**Finding the share of P replaced by Sb that gives AlP (zinc blende) a target mean nearest-neighbour distance**

At which share of P replaced by Sb does the mean nearest-neighbour distance of AlP (zinc blende) come to 2.3736 Å, within 0.0200 Å? To answer this, PBE calculations are run in Quantum ESPRESSO 7.5 at several settings. Calculations are possible at 0, 25, 50, 75 and 100 %. Settings in between these values are not covered.

Starting at 100 %, the calculation returns 2.6942 Å.
Because the first run was made at an extreme setting and came out too high, every remaining choice lies on one side of it. The workflow therefore moves to 75 %, and this run returns 2.5391 Å.
The last two results define a straight line that reaches the target at about 48 %. Since the closest setting available is 50 %, the next run uses it and gives 2.4924 Å.
The change was in the right direction but too small. Moving further, to 25 %, gives 2.4413 Å.
The direction was right, and the next run goes further along it, to 0 %. The result there is 2.3843 Å.
This value matches 2.3736 Å within the tolerance, which ends the search.